Progress report: strain along [001] under uniaxial stress and the mean nearest-neighbour distance of TaWSi4 (Cmmm)

For TaWSi4 (Cmmm), I want to know at which strain along [001] under uniaxial stress the mean nearest-neighbour distance equals 2.627 Å to within 0.002 Å. I run the unnamed code with PBEsol at a series of settings to find out. Runs are possible only at -2.25, -1.5, -0.75 and 0 %, so the answer has to come from these settings.

My first calculation was at 0 %. The result is 2.641 Å.

The value so far was too high. Since stretching a crystal usually moves its atoms apart, I moved to -1.5 %, on the side this points to, and obtained 2.613 Å.

Fitting a line to the last two runs puts the target at about -0.75 %, so I went to -0.75 % as the nearest setting. It gives 2.627 Å.

With that, the target of 2.627 Å is met within the tolerance, after three runs in total.